The search covers 11 crystals of space group P-3m1. The goal is a density of 6.66 g/cm³, within 0.20 g/cm³. Each candidate is calculated in turn with PBE in VASP 6.6.1.

For all candidates the mean atomic mass is known in advance.

| candidate | mean atomic mass (u) |
|---|---|
| Al4Ni | 33 |
| NbSn2Te3 | 119 |
| EuMg2Sb2 | 89 |
| Ti2Cl | 44 |
| B3C2 | 11 |
| Si3C4 | 19 |
| Tb4WO | 139 |
| Be2B3 | 10 |
| Se | 79 |
| B3N2 | 12 |
| Sc2Ta | 90 |

In crystals of space group P-3m1, mean atomic mass and density mostly rise together, according to earlier results. So a higher mean atomic mass points to a higher density. This guides the choice. The first calculation, for Si3C4, gives 3.17 g/cm³. The result lies below the target. Next is EuMg2Sb2, with a higher mean atomic mass of 89 u. It gives 4.98 g/cm³. The value is too low. So the next pick is NbSn2Te3, whose mean atomic mass is higher, at 119 u. It gives 6.77 g/cm³. This crystal is the one sought. No further candidates need checking.